We searched 8 films that contain mercury for an electron affinity of 4.596 eV within 0.040 eV, calculating one candidate at a time with LDA in CP2K 2026.2. Relaxation of the structures was done earlier with r2SCAN.

The table lists the band gap of each candidate, taken from earlier calculations.

<table>
<tr><th>candidate</th><th>crystal structure</th><th>film</th><th>band gap (eV)</th></tr>
<tr><td>ZnCdHgTe3(11-20)</td><td>P3m1</td><td>4.5 Å</td><td>1.923</td></tr>
<tr><td>CdHg4Te5(100)</td><td>I-4m2</td><td>9.2 Å</td><td>0.792</td></tr>
<tr><td>Zn2Cd2HgS5(11-20)</td><td>R3m</td><td>6.0 Å</td><td>1.825</td></tr>
<tr><td>CdHg2Te2Se(11-20)</td><td>P3m1</td><td>9.2 Å</td><td>0.890</td></tr>
<tr><td>Cd2HgTe2S(010)</td><td>Imm2</td><td>6.7 Å</td><td>0.750</td></tr>
<tr><td>ZnHg4Te5(11-20)</td><td>R3m</td><td>4.5 Å</td><td>1.607</td></tr>
<tr><td>MgHgTe2(11-20)</td><td>R3m</td><td>6.9 Å</td><td>1.357</td></tr>
<tr><td>Hg5TeSe4(100)</td><td>I-4m2</td><td>6.6 Å</td><td>0.559</td></tr>
</table>

For films that contain mercury, earlier results mostly pair a larger band gap with a smaller electron affinity, and this guides the search.

First up is Zn2Cd2HgS5(11-20): 4.333 eV. Since the value is too low, we pick ZnHg4Te5(11-20) with its smaller band gap (1.607 eV) and obtain 3.702 eV. ZnHg4Te5(11-20) took the value further from the target despite its band gap, so the rule of thumb has limits here. We continue. Since the value is too low, we pick Hg5TeSe4(100) with its smaller band gap (0.559 eV) and obtain 4.698 eV. From a straight line through the last two points, the band gap should be near 0.666 eV. We choose Cd2HgTe2S(010), with 0.750 eV, and obtain 4.592 eV. The target, 4.596 eV, is met within tolerance, so the search ends with this crystal after four runs.